Finding the share of Zn replaced by Mg that gives ZnS (zinc blende) a desired density

The question here is at which share of Zn replaced by Mg the density of ZnS (zinc blende) reaches 2.941 g/cm³, within 0.100 g/cm³. Calculations with optB88-vdW in SIESTA are used to answer it. Calculations are available only at the following settings: 0, 25, 50, 75 and 100 %.

A first calculation at 75 % yields 2.439 g/cm³.
That falls short of the target. To learn which direction helps, we make a second run at 100 %, which gives 1.999 g/cm³.
A linear estimate from the last two points puts the target near 46 %, so we run at 50 %, the closest setting, and obtain 2.907 g/cm³.
That is close enough to the target of 2.941 g/cm³, and the search stops.